We look for a crystal among 9 crystals of space group P3m1 with a minimum direct gap of 0.8 eV, to within 0.1 eV. Each run covers one candidate, with SCAN in VASP 6.6.1. The crystal structures were relaxed beforehand with r2SCAN.

Each candidate's mean atomic mass is known beforehand:

```
candidate  mean atomic mass (u)
Zn2HgS3                   71.25
AlIn5As6                  87.55
Zn3Te2Se                  88.39
AlGa2Sb3                  88.62
AlGa2Sb2P                 73.49
LaScO3                    46.37
SrAlSnH                   58.58
Al2InSb3                  89.01
TiSiC2                    24.99
```

For crystals of space group P3m1, earlier results link a higher mean atomic mass mostly to a smaller minimum direct gap. The next candidate is chosen accordingly.

The first calculation, for TiSiC2, gives 1.6 eV.

Above target. The next candidate, LaScO3, has a higher mean atomic mass of 46.37 u and gives 3.0 eV.

The result for LaScO3 runs against the rule of thumb, showing that mean atomic mass is not the only factor. We continue. Since the value is too high, we pick Al2InSb3, whose mean atomic mass is higher at 89.01 u. The result is 0.8 eV.

That matches the target of 0.8 eV, so this crystal is the one sought. The search ends after three runs.